The task is to identify which of 10 crystals of space group Pm that contain nitrogen has a band gap within 0.070 eV of 0.654 eV, calculating the band gap with r2SCAN in VASP for one candidate at a time. Before the property calculations, each structure was relaxed with PBE.

The mean atomic mass of each candidate is already known and listed below.

| candidate | mean atomic mass (u) |
|---|---|
| Y3Sc4InN8 | 42.09 |
| Y3Sc4AlN8 | 36.60 |
| Al2InBN4 | 29.45 |
| AlIn3N4 | 53.43 |
| Sc2AlGaIn2N6 | 41.69 |
| Y3Sc4GaN8 | 39.27 |
| Sc4Ga3BN8 | 31.99 |
| SiGeSnN4 | 39.35 |
| Si2Ge3SnN8 | 36.06 |
| HfSiGe3SnN8 | 46.80 |

The search draws on a trend seen earlier for crystals of space group Pm that contain nitrogen: a higher mean atomic mass mostly comes with a smaller band gap.

Candidate 1, Y3Sc4InN8, yields 0.889 eV.

To bring the value down, HfSiGe3SnN8 is chosen for its higher mean atomic mass of 46.80 u. It yields 1.821 eV.

Against expectation, HfSiGe3SnN8 moves the result away from the target. The mean atomic mass is therefore not the only factor, and further candidates follow. Since the value is above the target, the next candidate has a higher mean atomic mass: AlIn3N4 at 53.43 u, giving 0.657 eV.

This crystal fits the requirement within the tolerance, which completes the search after three runs.